The question here is at which pressure the lattice parameter a of In2Cu3Bi (Amm2) reaches 4.149 Å, within 0.008 Å. We'll answer it with r2SCAN calculations in VASP. The runs are limited to 0, 2.5, 5 and 10 GPa, with nothing in between.

Starting at 0 GPa, we get 4.238 Å. We know that pressure usually shortens the lattice parameters. With the current value too high, the sensible next step is 2.5 GPa, and that gives 4.190 Å. The linear estimate from the last two runs puts the target at about 4.6 GPa. At 5 GPa, the nearest option, we get 4.151 Å. That's within the tolerance of the target, so we can stop here.